At which share of Sn replaced by Ge does the band gap of MgZnSn2O6 (R3) equal 1.79 eV, within 0.05 eV? The question is answered by PBE calculations in VASP. Calculations can be carried out only at the following settings: 0, 25, 50, 75 and 100 %.

The search begins at 100 %, where the result is 2.72 eV. At the limit of the range the value obtained was higher than required. The search therefore moves inward to 50 %, for which the calculation gives 2.18 eV. Drawing a straight line through the two latest results gives about 14 % for the target. The run is made at 25 %, the nearest available setting, and yields 1.95 eV. A linear estimate from the last two runs places the target near 8 %. The closest available setting is 0 %, which gives 1.82 eV. As this is within the tolerance of the target value, no further runs were made. The search required four runs.